Here the task is to find the biaxial strain in the (001) plane that brings the in-plane stress of Fe2CoNi (P4/mmm) to 1.84 GPa, with a tolerance of 0.30 GPa. The runs are done with PBEsol in VASP. My calculations are limited to the following settings: -2, -1, +1 and +2 %.

The first run, at +2 %, gives 4.13 GPa. Since the value is too high and more stretching needs more tensile stress, I shift to -1 %. The result there is -1.25 GPa. Drawing a straight line through the last two results, I expect the target near +0.7 %. I take the closest available setting, +1 %, and get 1.82 GPa. That meets the target 1.84 GPa within the tolerance, and I stop.

For reference, here are all of these runs in the order I carried them out.

| strain (%) | in-plane stress (GPa) |
|---|---|
| 2 | 4.13 |
| -1 | -1.25 |
| 1 | 1.82 |